Worked example: which biaxial strain in the (001) plane yields the wanted maximum zone-centre phonon frequency without LO shift for Zn2CdO3 (I-4m2)

Our target is a maximum zone-centre phonon frequency without LO shift of 496.26 cm⁻¹ for Zn2CdO3 (I-4m2), with a tolerance of 1.00 cm⁻¹. The quantity to vary is the biaxial strain in the (001) plane. Calculations are done with PBEsol in VASP 6.6.1. Runs are possible only at the settings -0.75, 0, +0.75 and +1.5 %.

We begin at -0.75 %. The result is 518.14 cm⁻¹. The first setting lies at the end of the range. Its value is too high. So the search continues on the one side that is left, with 0 %. This gives 511.02 cm⁻¹. From the last two points, a straight line predicts the target at roughly +1.55 %. We choose +1.5 %, which is closest. The result is 496.52 cm⁻¹. The result agrees with the target 496.26 cm⁻¹ within the tolerance. We stop after three runs.